We run GPAW 26.7.0 with PBEsol at several values of the biaxial strain in the (001) plane until the mean nearest-neighbour distance of Te5Se7 (P1) lies within 0.0004 Å of 2.5642 Å. We restrict the calculations to the settings -2, -1, 0, +1 and +2 %, since the setup admits no others.

We begin with a run at 0 %. It gives 2.5620 Å.
So far the value is too low. We know that stretching a crystal usually moves its atoms apart. The next run therefore uses +2 % and returns 2.5658 Å.
From a linear estimate through the last two points, the target lies at about +1.2 %. At the nearest setting, +1 %, we find 2.5640 Å.
This lies within the tolerance, and the search ends after three runs.